Calculations with PBE in the unnamed code serve to locate the share of In replaced by Ga at which InN (zinc blende) reaches a volume per atom of 12.63 Å³, within 0.20 Å³. Only the settings 0, 25, 50, 75 and 100 % were available for the runs.

At 50 %, the first run yields 13.79 Å³. The result lies above the target. To find out which way to move, the next run is made at 75 %, which gives 12.76 Å³. This is within the tolerance, and the search ends after two runs.